At which biaxial strain in the (001) plane does the in-plane stress of GaFe2O4 (Imma) reach 1.8 GPa, within 0.4 GPa? We answer this with PBE calculations in the unnamed code. We can run calculations at -2.4, -1.2, +1.2 and +2.4 %, and at no other settings.

The search begins at −1.2 %, with a result of −2.2 GPa. It is well established that more stretching needs more tensile stress. With the current value too low, the sensible next choice is +1.2 %, and it yields 2.0 GPa.

With the result inside the tolerance around the target of 1.8 GPa, the search is complete. If we interpolate between the runs, the point where the result equals 1.8 GPa lies near +1.09 %.